# Target bulk modulus among crystals that contain silicon

The search covers 10 crystals that contain silicon, with a target bulk modulus of 157 GPa and a tolerance of 8 GPa. The bulk modulus of one candidate at a time is calculated with LDA in the unnamed plane-wave code. Previously calculated values of volume per atom are as follows.

| candidate | volume per atom (Å³) |
|---|---|
| NiSi (P2_13) | 10.87 |
| SiO2 (Fd-3m) | 16.74 |
| SiSe2 (Ibam) | 25.92 |
| ZrSi2 (Cmcm) | 16.02 |
| SiO2 (P4_12_12) | 14.06 |
| SiO2 (I-42d) | 14.73 |
| TiSi2 (Cmcm) | 13.60 |
| CoSi2 (fluorite) | 12.22 |
| TiSi2 (Fddd) | 13.49 |
| NiSi2 (fluorite) | 12.80 |

In earlier results for crystals that contain silicon, the bulk modulus is mostly lower when the volume per atom is larger. This relation is used to select the next candidate. The first candidate is SiO2 (P4_12_12), with a calculated bulk modulus of 11 GPa. The value lies below the target, so NiSi, whose volume per atom is smaller at 10.87 Å³, is calculated next. It gives 213 GPa. A straight line through the last two results puts the target at a volume per atom of about 11.75 Å³. Of the remaining candidates, CoSi2 comes nearest (12.22 Å³) and gives 203 GPa. With the result too high, the search turns to a larger volume per atom. TiSi2 (Cmcm), with 13.60 Å³, gives 144 GPa. Drawing a straight line through the two latest results gives a volume per atom of roughly 13.30 Å³. Among the candidates left, TiSi2 (Fddd) (13.49 Å³) is closest and gives 158 GPa. This matches the target within the tolerance, so this crystal is the one sought.